For SnTeO4 (Cmmm), we look for the pressure at which the mean nearest-neighbour distance comes to 2.112 Å within 0.005 Å. All runs use PBE+D3(BJ) and are done in CP2K. Runs can be done at 0, 5, 10 and 15 GPa, but not at any setting in between or beyond.

The first run, at 15 GPa, gives 2.059 Å.

So far the value is too low. Since pressure usually brings the atoms closer together, the next setting to try is 5 GPa, which gives 2.099 Å.

From a straight line through the two latest results, the target should be reached at about 1.8 GPa. Running at 0 GPa, the nearest option, gives 2.123 Å.

The search ends without a match. The neighbouring settings 0 GPa and 5 GPa give results on either side of 2.112 Å, and neither falls within the tolerance. Closest is 0 GPa, at 2.123 Å. Drawing a straight line between them puts the target at roughly 2.3 GPa.